The aim is to find, among 9 films that contain aluminium, a crystal with a work function of 4.490 eV, accepted within 0.030 eV. Each candidate is calculated separately with PBEsol, using VASP.

Earlier calculations provide the mean nearest-neighbour distance for every candidate, as shown in the following table.

```
candidate,crystal structure,film,mean nearest-neighbour distance (Å)
AlCu2Ag2(11-20),R3m,8.4 Å,2.530
Al2Au(111),antifluorite,13.9 Å,2.572
Al2Pt(110),–,"8 Å, Al at the surface",2.499
Li3AlGa2O6(100),C2/m,8.4 Å,1.854
Al2CuIr(10-10),P6_3mc,3.6 Å,2.417
AlSnBrN2(100),I-4m2,3.7 Å,1.947
Ti2AlCu(110),Pmmm,9.2 Å,2.615
Al3Ni2(0001),P-3m1,4.9 Å,2.419
Cr2Al(110),–,"8 Å, Al at the surface",2.326
```

Among films that contain aluminium, a larger mean nearest-neighbour distance has mostly gone with a smaller work function in earlier results. This trend guides the choice of candidates.

1. The first candidate is Al3Ni2(0001), with a calculated work function of 4.420 eV.
2. Since the value is too low, a candidate with a smaller mean nearest-neighbour distance is chosen next. This is Cr2Al(110), whose mean nearest-neighbour distance is 2.326 Å, and its result is 4.959 eV.
3. From the last two points, a straight line predicts a mean nearest-neighbour distance of roughly 2.407 Å. The nearest remaining crystal is Al2CuIr(10-10), with 2.417 Å. It yields 4.562 eV.

At this point the workflow stops. The rule used to choose candidates, together with the results gathered, places the wanted mean nearest-neighbour distance between 2.417 Å and 2.419 Å. None of the candidates not yet computed has a value in that interval, so no further run is started. The nearest result was that of Al3Ni2(0001), 4.420 eV.